We look for a crystal with a bulk modulus of 85 GPa, give or take 8 GPa, among 12 crystals of space group P2/m. Each candidate is calculated in turn with PET-OMat-S in UPET.

For each candidate, the mean nearest-neighbour distance from earlier calculations is listed here.

<table>
<tr><th>candidate</th><th>mean nearest-neighbour distance (Å)</th></tr>
<tr><td>CoPt2RuSi8</td><td>2.3756</td></tr>
<tr><td>Co5Pt</td><td>2.4882</td></tr>
<tr><td>Co4NiCu2Ir</td><td>2.5167</td></tr>
<tr><td>AgAu3Sn4</td><td>2.8447</td></tr>
<tr><td>BaCaCd4Sb4</td><td>3.0109</td></tr>
<tr><td>TiNb2CrN4</td><td>2.1216</td></tr>
<tr><td>Ta3NbO8</td><td>2.0179</td></tr>
<tr><td>NaScZn4P4</td><td>2.4729</td></tr>
<tr><td>V4GeSn3</td><td>2.5859</td></tr>
<tr><td>SrCaMg4Sb4</td><td>2.9666</td></tr>
<tr><td>Al8Cd2NiPt</td><td>2.4913</td></tr>
<tr><td>NbV3O8</td><td>1.9319</td></tr>
</table>

In crystals of space group P2/m, as earlier results show, the bulk modulus mostly decreases as the mean nearest-neighbour distance becomes larger. This served as our guide in the search. The search begins with AgAu3Sn4. Its bulk modulus is 69 GPa. Since the value is too low, the next choice is V4GeSn3, with a smaller mean nearest-neighbour distance of 2.5859 Å. Its result is 83 GPa. That matches the target of 85 GPa, and the search stops after two runs.